Selecting among films with (111) faces that contain cadmium by work function

Which of 9 films with (111) faces that contain cadmium has a work function of 3.385 eV, within 0.050 eV? The work function is calculated with PBEsol in VASP, one candidate at a time.

The following values of mean nearest-neighbour distance come from earlier calculations on the candidates.

```
candidate	crystal structure	film	mean nearest-neighbour distance (Å)
CdPt3(111)	Cu3Au type	11.5 Å	2.780
Al2CdPd(111)	–	7 Å, Al at the surface	2.860
Cd3Pd(111)	–	7 Å, Cd at the surface	2.855
Cd3Ni(111)	Cu3Au type	7.1 Å	2.780
Cd3Ge2(111)	–	13 Å, Ge at the surface	2.977
CaCd3(111)	Cu3Au type	10.5 Å	3.111
LiCd(111)	–	8 Å, Cd at the surface	2.796
LaInCd2(111)	–	8 Å, Cd at the surface	3.161
Cd3Ni2Ag3(111)	–	9 Å, Cd at the surface	2.709
```

For films with (111) faces that contain cadmium, earlier results link the mean nearest-neighbour distance to the work function: where the mean nearest-neighbour distance is larger, the work function is mostly smaller. The choice of candidates follows this.

LiCd(111) comes first and gives a work function of 4.063 eV.

Since the value is above the target, Cd3Ge2(111) is chosen for its larger mean nearest-neighbour distance of 2.977 Å. Its result is 4.242 eV.

Against expectation, Cd3Ge2(111) gives a value further from the target. The mean nearest-neighbour distance is not the whole story, and further candidates follow. With the value too high, the next candidate is LaInCd2(111), with a larger mean nearest-neighbour distance (3.161 Å). It yields 3.216 eV.

A straight line through the last two points suggests a mean nearest-neighbour distance of about 3.131 Å, so CaCd3(111), with 3.111 Å, is next. It gives 3.352 eV.

This crystal meets the target of 3.385 eV, so the search stops here.